**Step by step: choosing the biaxial strain in the (0001) plane for a wanted minimum direct gap in Al2AsP (P3m1)**

Suppose we need the minimum direct gap of Al2AsP (P3m1) to be 2.52 eV, to within 0.04 eV. At which biaxial strain in the (0001) plane does that happen? Calculations with HSE06 in PySCF can tell us. Before these calculations, the crystal structures had been relaxed with PBEsol. For this question, the allowed settings are 0, +1.2, +2.4 and +3.6 %. A run at any other setting is not possible.

As a first run, we take 0 %. This gives 2.72 eV. With the first run at the end of the range and its value too high, the settings on one side are all that is left. The run with +1.2 % gives 2.52 eV. That is within the tolerance of the target, so the search is finished.